## Matching a target mean nearest-neighbour distance within a set of crystals of four elements

For 12 crystals of four elements, the mean nearest-neighbour distance is computed candidate by candidate with SevenNet-l3i5 in SevenNet 0.13.0 until one reaches 2.660 Å within 0.030 Å. Prior values of mean atomic mass for every candidate are given in the table below.

| candidate | mean atomic mass (u) |
|---|---|
| Li2AuAsTe4 (P-42m) | 100 |
| VSn3Se2S6 (C2) | 63 |
| MgSnB2O6 (R-3) | 26 |
| Rb6ScAlO6 (Cm) | 49 |
| TiNbPb2O6 (R3m) | 65 |
| FeCo6RuSi8 (R3) | 46 |
| SrCaHf2O6 (Fm-3m) | 58 |
| V2Pd3PtGe2 (Pm) | 95 |
| HfTiPb2O6 (I4/m) | 74 |
| AlGa2InAs4 (Cm) | 73 |
| Ta3NbN4O4 (Cm) | 63 |
| Mg3Zn4Se4S3 (Imm2) | 53 |

For crystals of four elements, a larger mean nearest-neighbour distance is mostly found together with a higher mean atomic mass, according to earlier results. Candidates are chosen accordingly.

The first candidate, Rb6ScAlO6, gives a mean nearest-neighbour distance of 2.282 Å.

The last value lies below the target. Moving to a higher mean atomic mass, AlGa2InAs4 (73 u) is calculated, and 2.508 Å is obtained.

A straight line through the last two results places the target at a mean atomic mass of about 89 u. The closest remaining candidate is V2Pd3PtGe2 (95 u), which gives 2.650 Å.

The crystal therefore matches the target of 2.660 Å within tolerance, after three runs.